Among 15 crystals that contain arsenic, one with a shear modulus of 89.46 GPa, within 3.00 GPa, was searched for by calculating candidates one by one with PET-OMAD-S in UPET 0.3.1.

Values of the volume per atom from earlier calculations are available for all candidates and are collected in the table below.

| candidate | structure | volume per atom (Å³) |
|---|---|---|
| Ta5SbAs3 | Cm | 18.66 |
| InBAs2 | R3m | 20.35 |
| Al6As5P | Cm | 22.45 |
| Ga3Sb2As | I-4m2 | 26.50 |
| Al3Ga2Sb2As3 | Cm | 25.16 |
| Li4Mg4BiAs3 | P-43m | 20.88 |
| BaAgAs | P6_3/mmc | 26.90 |
| GaAlAs2 | P-4m2 | 22.84 |
| AlBAsN | R3m | 12.36 |
| Mg2Sn2As3 | R3m | 22.86 |
| AlB5As3N3 | Cm | 10.40 |
| Sc3Al3Ga2As8 | Cmm2 | 24.62 |
| Al6As5P | P3m1 | 22.47 |
| Al2In4Sb2AsP3 | Cm | 26.64 |
| GaIn2SbAs2 | P3m1 | 28.42 |

The choice of the next candidate was based on earlier results for crystals that contain arsenic, in which a larger volume per atom mostly accompanies a lower shear modulus. For Al2In4Sb2AsP3, the first candidate, the calculated shear modulus is 25.88 GPa. Next, AlBAsN was chosen for its smaller volume per atom of 12.36 Å³, since the previous value was too low. It yields 87.79 GPa. The search among crystals stopped here, with the sought crystal identified after two runs.